HfTe2 (CdI2 type): search over share of Hf replaced by Nb for a target volume per atom

Task: find the share of Hf replaced by Nb at which the volume per atom of HfTe2 (CdI2 type) reached 28.20 Å³, within 0.20 Å³. Calculations were run with rev-vdW-DF2 in VASP 6.6.1. The runs were limited to 0, 33.3, 66.7 and 100 %. No other settings were possible.

The first run, at 66.7 %, gave 27.20 Å³. Since the value was too low and one run gave no direction, the next run was placed at 0 %. Result: 29.81 Å³. Fitting a straight line to the last two runs gave about 41 %. The closest setting on hand, 33.3 %, was run next and gave 28.32 Å³. The run at 33.3 % gave 28.32 Å³, which met the target of 28.20 Å³. This took three runs.

Runs, in the order made:

| share replaced (%) | volume per atom (Å³) |
|---|---|
| 66.7 | 27.20 |
| 0 | 29.81 |
| 33.3 | 28.32 |